## The strain along [100] under uniaxial stress needed for a chosen uniaxial stress in Zr2HfCo6Si6 (C2/m)

The question is at which strain along [100] under uniaxial stress the uniaxial stress of Zr2HfCo6Si6 (C2/m) reaches -3.71 GPa, within 0.40 GPa. We answer it with PET-OMat-S calculations in UPET 0.3.1. Only -1.5, -0.75, +0.75 and +1.5 % are possible settings for a run here.

The first run, at +0.75 %, gives 1.79 GPa. The value so far is too high. Since more stretching needs more tensile stress, the next setting to try is -1.5 %, and it gives -3.90 GPa. That is within the tolerance, so the search stops here. An interpolation between the runs puts the exact target, -3.71 GPa, near -1.425 %.